The lattice parameter b of FeRu (Cmmm) depends on the pressure, and the task is to find the setting at which it equals 4.268 Å within 0.005 Å. All calculations use PBE in VASP. It should be kept in mind that the runs are restricted to the settings 0, 4, 8, 12 and 16 GPa.

Starting at 0 GPa, the calculation returns 4.375 Å. So far the value is too high. Since pressure usually shortens the lattice parameters, the next setting should lie on the side that corrects this, and 4 GPa was chosen. It gave 4.345 Å. By a linear estimate from the two most recent runs, the target lies at about 14.3 GPa. The calculation at the nearest available setting, 16 GPa, gives 4.270 Å. This is close enough to the target to end the search, which took three runs in total.